To find the share of B replaced by Al at which the mean nearest-neighbour distance of BN (zinc blende) is 1.89 Å, within 0.02 Å, I ran a series of calculations with PBE+D3(BJ) in SIESTA. Runs are possible only at 0, 25, 50, 75 and 100 %, so that is the set of settings to choose from.

The first run, at 25 %, gave 1.64 Å. It was too low, and without a second point I had no idea which way to go, so I ran 0 % as well, giving 1.57 Å. That step went the wrong way, so I tried 50 %, on the other side, which gave 1.69 Å. The change was in the right direction, only too small, so I moved further to 100 %. That gave 1.90 Å. Since this lies within the tolerance, the search was complete after four runs. An interpolation between the runs puts exactly 1.89 Å at around 97.6 %.

All of the runs described so far are listed below, from first to last.

```
share replaced (%)  mean nearest-neighbour distance (Å)
25                                                 1.64
0                                                  1.57
50                                                 1.69
100                                                1.90
```